This record covers a search among 12 cadmium-doped crystals for a substitution energy of 2.45 eV within 0.30 eV. The substitution energy of each candidate was calculated individually, using HSE06 in the unnamed code. Values of distance to the site's neighbours for all candidates, taken from previous calculations, were as follows.

```
candidate      crystal structure                      defect  mean distance to neighbours (Å)
Ag3Pt                 Cu3Au type  Cd-doped, cell of 32 atoms                             2.89
Pd5GeSn                   P4/mmm  Cd-doped, cell of 28 atoms                             2.86
ZnCu2GeTe4                   I-4  Cd-doped, cell of 32 atoms                             2.79
ScN                    rock salt  Cd-doped, cell of 54 atoms                             2.37
AlAgTe2                    I-42d  Cd-doped, cell of 32 atoms                             2.81
AlPt2                       Pnma  Cd-doped, cell of 24 atoms                             2.77
ZrAg5                     P4/mmm  Cd-doped, cell of 24 atoms                             3.01
AuSn                   NiAs type  Cd-doped, cell of 32 atoms                             2.93
Ag2HgSnTe2Se2               Fmm2  Cd-doped, cell of 32 atoms                             2.78
WN                       WC type  Cd-doped, cell of 36 atoms                             2.33
NbAlRu2                  Heusler  Cd-doped, cell of 32 atoms                             2.73
SnO2                        Pbcn  Cd-doped, cell of 24 atoms                             2.16
```

Previous results for cadmium-doped crystals had shown that a larger distance to the site's neighbours was mostly accompanied by a lower substitution energy, and the next pick was based on this. The first candidate was Cd-doped Pd5GeSn, with a substitution energy of 0.81 eV. Too low. The next candidate, Cd-doped NbAlRu2, had a smaller distance to the site's neighbours (2.73 Å) and gave 3.13 eV. A straight line through the last two results put the target at a distance to the site's neighbours of about 2.77 Å. Of the remaining candidates, Cd-doped AlPt2 came nearest (2.77 Å) and gave 2.47 eV. The result met the target of 2.45 eV within the tolerance, so this was the crystal being sought.